It is to be found which of 13 crystals of three elements reaches an effective electron mass of 0.612 mₑ to within 0.010 mₑ. For this, PBE calculations in VASP are run on one candidate at a time. For each candidate, the band gap has been determined in earlier calculations. These values are collected in the table below.

```
candidate                  band gap (eV)
Sc4InN5 (R-3m)                      0.48
Pb4Te3Se (P3m1)                     1.02
MgTlH3 (cubic perovskite)           0.93
Ca2GeO4 (Pbam)                      2.65
B2PN (R3m)                          0.32
SiP2O7 (P6_3/m)                     5.77
Li7Ag2N3 (R-3m)                     0.58
Zn5Se2S3 (Cm)                       1.54
SiCO4 (F222)                        6.24
Cd2B2O5 (P-1)                       2.45
BaZrO3 (cubic perovskite)           3.17
KH3F4 (R-3c)                        7.29
Si2TeS3 (C2)                        2.18
```

Earlier results for crystals of three elements show that those with a larger band gap mostly have a larger effective electron mass. This trend is used to guide the choice of candidates. A first calculation was made for BaZrO3, giving 0.498 mₑ. Since the result was too low, SiP2O7 was chosen next for its larger band gap of 5.77 eV. A value of 0.542 mₑ was obtained. To bring the result up, a candidate with a larger band gap is needed. The next calculation is for KH3F4, with a band gap of 7.29 eV, and gives 0.609 mₑ. This crystal is therefore taken to be the one sought, and the search is concluded after three runs.